Screening crystals that contain carbon by maximum instantaneous d-shell moment

The question here is which of 12 crystals that contain carbon has a maximum instantaneous d-shell moment of 1.70 μB, within 0.01 μB. We calculate the maximum instantaneous d-shell moment for one candidate at a time, using PBEsol+DMFT in w2dynamics. All structures used here were first relaxed with r2SCAN. DMFT describes the paramagnet at 600 K. Earlier calculations provide the maximum lasting d-shell moment of every candidate, as summarized in the following table.

\begin{tabular}{lrr}
\hline
candidate & structure & max. lasting moment of a d shell (μB) \\
\hline
Mo2C & CdI2 type & 0.075 \\
Nb2AlC & R-3m & 0.095 \\
VMoC & P2/m & 0.108 \\
Ti3AlC2 & P6\_3/mmc & 0.065 \\
TiWSiC3 & P3m1 & 0.091 \\
ZrTi3C4 & Cmmm & 0.000 \\
TaNbSi2C4 & P3m1 & 0.087 \\
MoSi3C4 & P3m1 & 0.150 \\
Ta2NbC3 & P-3m1 & 0.060 \\
Ta3NbC5 & Cm & 0.060 \\
HfMo2C3 & P-3m1 & 0.109 \\
TiAlMo2C2 & P6\_3/mmc & 0.112 \\
\hline
\end{tabular}

Earlier results suggest a useful rule for crystals that contain carbon: those with a larger maximum lasting d-shell moment mostly have a larger maximum instantaneous d-shell moment. The search followed this rule.

We start with TaNbSi2C4, which gives 1.62 μB. The last result falls short, so we go to TiAlMo2C2, where the maximum lasting d-shell moment is larger (0.112 μB). The calculation gives 1.74 μB. A straight-line estimate through the latest two results gives a maximum lasting d-shell moment of about 0.104 μB. Of the candidates not yet calculated, VMoC lies nearest, at 0.108 μB, and yields 1.78 μB. Against expectation, VMoC took us further from the target. The maximum lasting d-shell moment is clearly not the only factor, so we keep searching. To bring the value down, we take TiWSiC3, which has a smaller maximum lasting d-shell moment (0.091 μB). This gives 1.47 μB. The result is below the target. We therefore pick Nb2AlC, whose maximum lasting d-shell moment is larger at 0.095 μB, and obtain 1.70 μB. This is within the tolerance of the target value, so this crystal is the one we wanted and no further candidates need to be checked.